Using TPSS in VASP, we look for the thickness of a film with (110) faces that brings the minimum direct gap of AlP (zinc blende) to 1.90 eV, with a tolerance of 0.04 eV. The structures used here come from an earlier relaxation with PBE. The available settings are limited to 3.9, 7.8, 11.7 and 15.6 Å.

The first calculation is done at 3.9 Å. It comes out at 2.61 eV.

The first run already used a setting at one end of the range, and its result came out too high. That leaves only the settings on one side, so the next run uses 11.7 Å, which gives 1.78 eV.

Between 3.9 Å and 11.7 Å the value passes the target. Trying 7.8 Å, inside that range, we get 1.89 eV.

This is close enough to the target, and no further runs are needed.